Search over 9 crystals that contain silicon for an effective electron mass of 0.28 mₑ, within 0.02 mₑ. Method: PBEsol. Program: SIESTA. One candidate per run. Relaxation of the structures was done earlier, with HSE06.

From earlier calculations, the candidates have the following values of minimum direct gap.

| candidate | structure | minimum direct gap (eV) |
|---|---|---|
| SrSiO3 | cubic perovskite | 3.588 |
| CdAg2SiTe4 | I-42m | 0.301 |
| Si3Ge3N8 | C2 | 3.238 |
| Hf3Si3N8 | C2 | 1.758 |
| ZnSiN2 | Pna2_1 | 3.929 |
| MgAg2SiTe4 | I-4 | 0.970 |
| Si2N2O | Cmc2_1 | 5.149 |
| ZnAg2SiTe4 | I-4 | 0.717 |
| Si3Sn3N8 | C2 | 1.581 |

Earlier results for crystals that contain silicon show that a larger minimum direct gap mostly goes with a larger effective electron mass. This guides the choice.

The first candidate is CdAg2SiTe4. Its effective electron mass is 0.05 mₑ.

That is too low. So the next candidate has a larger minimum direct gap: Hf3Si3N8, with 1.758 eV. It gives 0.64 mₑ.

A linear estimate from the last two results gives a minimum direct gap of about 0.869 eV. The nearest candidate left is MgAg2SiTe4 (0.970 eV). Result: 0.11 mₑ.

A straight line through the last two points meets the target near a minimum direct gap of 1.223 eV. Among those left, Si3Sn3N8 is nearest with 1.581 eV. Its result is 0.27 mₑ.

This crystal meets the target. Done.